### Search over biaxial strain in the (010) plane for a target strain normal to the plane of Al2In2Bi3P (Pmm2)

The aim was to find the biaxial strain in the (010) plane at which the strain normal to the plane of Al2In2Bi3P (Pmm2) reached 2.7 %, within 0.3 %. This was determined by calculations with MACE-MPA-0 in MACE. Runs were possible only at the following settings: -2.4, -1.2, +1.2 and +2.4 %.

The initial setting was +1.2 %, for which -1.3 % was obtained.

The current value was too low, and because a crystal that is stretched in a plane usually gets thinner across it, the search turned to the side this implied. At -2.4 % the result was 2.7 %.

This value satisfied the tolerance set for the target, and the search finished after two runs in total.